Among 14 crystals of the CdI2 type, one with a mean nearest-neighbour distance of 2.94 Å is sought. The tolerance is 0.03 Å. Calculations run one by one with the unnamed plane-wave code and r2SCAN. The candidates and their known mean atomic masses are listed below.

<table>
<tr><th>candidate</th><th>mean atomic mass (u)</th></tr>
<tr><td>TaMo2</td><td>124.3</td></tr>
<tr><td>AsTe2</td><td>110.0</td></tr>
<tr><td>LiCu2</td><td>44.7</td></tr>
<tr><td>Zr2S</td><td>71.5</td></tr>
<tr><td>Nb2B</td><td>65.5</td></tr>
<tr><td>LiAg2</td><td>74.2</td></tr>
<tr><td>LiAu2</td><td>133.6</td></tr>
<tr><td>BaSn2</td><td>124.9</td></tr>
<tr><td>V2B</td><td>37.6</td></tr>
<tr><td>SiTe2</td><td>94.4</td></tr>
<tr><td>LiIn2</td><td>78.9</td></tr>
<tr><td>Al2Co</td><td>37.6</td></tr>
<tr><td>Cu2Ir</td><td>106.4</td></tr>
<tr><td>TiMo2</td><td>79.9</td></tr>
</table>

Earlier results for crystals of the CdI2 type show a trend. Those with a higher mean atomic mass mostly have a larger mean nearest-neighbour distance. This guides the choice of candidate.

Candidate one is Zr2S. The calculated value is 2.59 Å.

This is below the target. The next candidate should have a higher mean atomic mass. The choice is AsTe2 (110.0 u), which gives 2.94 Å.

This is the crystal sought. The search stops after two runs.